The lattice parameter a of 12 crystals of space group I2_13 is not yet known. One with 8.221 Å, within 0.070 Å, is wanted. They are calculated one at a time with PBE in VASP. Known beforehand is the mean atomic mass of every candidate:

```
candidate     mean atomic mass (u)
Pt3Bi2Se2                    165.9
La5In2Ni3                    110.0
Ho5Mn3Ga2                    112.9
Ho5Al2Fe3                    104.6
La5Mn3In2                    108.9
Pt3Sb2Se2                    141.0
Pr5Al2Co3                     93.5
La2Sm3Ga2Fe3                 103.6
Pt3P2Se2                     115.0
Hg3S2Cl2                     105.3
Pt3As2Se2                    127.6
Nd5Mn2Rh3                    114.0
```

The candidates are crystals of space group I2_13. In earlier results for such crystals, a higher mean atomic mass mostly went with a smaller lattice parameter a. This rule guides the search. The search starts with Pt3P2Se2. The result is 8.690 Å. This is above the target. A candidate with a higher mean atomic mass is needed, and Pt3As2Se2 (127.6 u) is chosen. It gives 8.205 Å. This is the crystal that was sought. The search ends.